We want to find the biaxial strain in the (001) plane at which WMo2Si6 (C222) has a density of 7.9 g/cm³, give or take 0.1 g/cm³. To find it, we run PBE in VASP 6.6.1. The set of possible runs is limited to -4.5, -3, -1.5 and 0 %.

Our first setting is 0 %, and it gives 7.4 g/cm³.

The value so far is too low. We know that stretching a crystal usually lowers its density, so the next setting should lie on the side that corrects this. That points to -1.5 %, which gives 7.6 g/cm³.

We moved in the right direction but fell short, so the next run is further on, at -3 %, giving 7.7 g/cm³.

That step went the right way, but not far enough, so we go further, to -4.5 %. It gives 7.9 g/cm³.

So the result falls within the tolerance, and the search is finished after four runs.

Putting it all together, this table shows each run in the sequence we did them.

```json
[
  {"strain (%)": 0, "density (g/cm³)": 7.4},
  {"strain (%)": -1.5, "density (g/cm³)": 7.6},
  {"strain (%)": -3, "density (g/cm³)": 7.7},
  {"strain (%)": -4.5, "density (g/cm³)": 7.9}
]
```